**Finding the strain along [0001] under uniaxial stress that gives CuAuSn2 (P-3m1) a chosen mean nearest-neighbour distance**

The aim here is to find the strain along [0001] under uniaxial stress at which the mean nearest-neighbour distance of CuAuSn2 (P-3m1) reaches 2.644 Å, to within 0.002 Å. This was done with calculations using PET-OMAD-S in UPET 0.3.1. For this part of the report, the only settings that could be modelled were -3.6, -2.4, -1.2 and 0 %.

At 0 %, the first calculation gives 2.670 Å.

It is known that stretching a crystal usually moves its atoms apart. As the result up to this point was too high, this pointed towards −2.4 %, which gave 2.643 Å.

As this falls within the tolerance, no further runs were needed.